**Screening crystals of three elements for a given mean nearest-neighbour distance**

Using r2SCAN in the unnamed plane-wave code, I calculate the mean nearest-neighbour distance of one candidate at a time, looking among 11 crystals of three elements for a value of 2.04 Å within 0.02 Å. Each candidate's mean atomic mass is known in advance. The table gives it.

```
candidate,mean atomic mass (u)
ZrTiO4 (Cmmm),34
GaB6P7 (R3m),25
Al3InAs4 (P-43m),62
TaGaO4 (P2/c),52
CaCu2Si2 (I4/mmm),45
YAlN2 (C2/m),36
YSc4N5 (R-3m),34
CuPtMo6 (Pm-3),104
Ta2CuRu (P4mm),132
Li2CrO4 (Cmcm),19
Zn3Te2Se (Imm2),88
```

For crystals of three elements, earlier results show mean atomic mass and mean nearest-neighbour distance mostly rising together: a higher mean atomic mass usually means a larger mean nearest-neighbour distance. I pick candidates accordingly.

1. Starting with Al3InAs4, I obtain 2.49 Å.
2. The result is above the target. Next is Li2CrO4, whose mean atomic mass is lower at 19 u. It gives 1.74 Å.
3. The linear estimate from the last two runs is a mean atomic mass near 36 u. The closest remaining candidate is YAlN2, at 36 u. It gives 2.03 Å.

It matches the target of 2.04 Å, and I stop after three runs.